This memo describes a search among 10 crystals of space group P4mm for a crystal whose density is 4.1 g/cm³, within 0.2 g/cm³. Each candidate is calculated in turn with PBE in the unnamed plane-wave code.

The known mean atomic mass of all candidates is listed below.

| candidate | mean atomic mass (u) |
|---|---|
| Hf3TiO3 | 90.19 |
| LuScN2 | 61.98 |
| Sr4Ta2O | 104.05 |
| Bi3SbO3 | 113.81 |
| Na3YbGeSe | 65.60 |
| BiTe | 168.29 |
| CaScB2 | 26.66 |
| NiF | 38.85 |
| Hg2H3F | 70.53 |
| Al3RuN | 39.20 |

Among crystals of space group P4mm, a higher mean atomic mass has mostly gone together with a higher density in earlier results, and the search uses this to choose the next candidate.

1. The first candidate is LuScN2, and its density comes out at 6.5 g/cm³.
2. That is too high. A candidate with a lower mean atomic mass is needed, so CaScB2 (26.66 u) comes next and gives 3.0 g/cm³.
3. A straight line through the last two results puts the target at a mean atomic mass of about 37.76 u. Of the candidates left, NiF comes nearest, at 38.85 u, and it gives 5.1 g/cm³.

The search stops here. Based on the results collected and the rule used for the search, the crystal we are looking for should have a mean atomic mass between 26.66 u and 38.85 u, but no candidate that has not yet been tried lies in that interval. The nearest value found was 5.1 g/cm³, for NiF.